The goal is to find which of 10 crystals of space group Cc has a density of 3.61 g/cm³, within 0.09 g/cm³. The density is calculated with MACE-MPA-0+D3(BJ) in MACE, one candidate at a time. For all candidates, the mean atomic mass is already available. The following table lists it.

| candidate | mean atomic mass (u) |
|---|---|
| Ga3AsP2 | 57.67 |
| BaBrClO6 | 38.74 |
| TiGeN2O | 32.90 |
| ZnSnAsP | 72.50 |
| Al3AsP2 | 36.30 |
| HfSiN2O | 50.12 |
| Na4SnO3 | 32.33 |
| InP3O9 | 27.06 |
| NbCuO3 | 40.89 |
| AlIn2P3 | 58.26 |

The choice of candidate follows earlier results. For crystals of space group Cc, the mean atomic mass and the density mostly rise together.

First, InP3O9 is calculated. The result is 3.34 g/cm³.

Since the value is too low, the search moves to a higher mean atomic mass. The next candidate is Na4SnO3, with 32.33 u. It gives 3.27 g/cm³.

With Na4SnO3, the search moved in the wrong direction. This goes against the rule of thumb. Other things besides the mean atomic mass must matter. The next step follows. Since the value is too low, the search moves to a higher mean atomic mass. The next candidate is Al3AsP2, with 36.30 u. It gives 2.88 g/cm³.

Against the rule of thumb, Al3AsP2 moved the result away from the target. This shows that the mean atomic mass is not all that counts. The search is not finished yet. Since the value is too low, the search moves to a higher mean atomic mass. The next candidate is NbCuO3, with 40.89 u. It gives 5.98 g/cm³.

I drew a straight line through the last two results. It meets the target at a mean atomic mass of roughly 37.38 u. BaBrClO6 is nearest to this, with 38.74 u, and gives 3.60 g/cm³.

This crystal meets the target. No further candidates need to be checked.